The aim was a band gap of 0.47 eV for PbTe (rock salt), within 0.03 eV, by varying the biaxial strain in the (001) plane. Calculations used MS2 in GPAW. Only -3, -1.5, 0, +1.5 and +3 % are available as settings for the runs.

We started at 0 %. This gives 0.65 eV. The value exceeds the target. A second run at −1.5 % gives 0.55 eV. A straight line through the last two runs reaches the target at about −2.7 %. The nearest available setting is −3 %, which gives 0.41 eV. The target of 0.47 eV lies between the results for −3 % and −1.5 %. These settings are neighbours. Neither result is within the tolerance, so the search ends without a match. The closest result, 0.41 eV, came from −3 %. Interpolating linearly between the two gives about −2.4 %.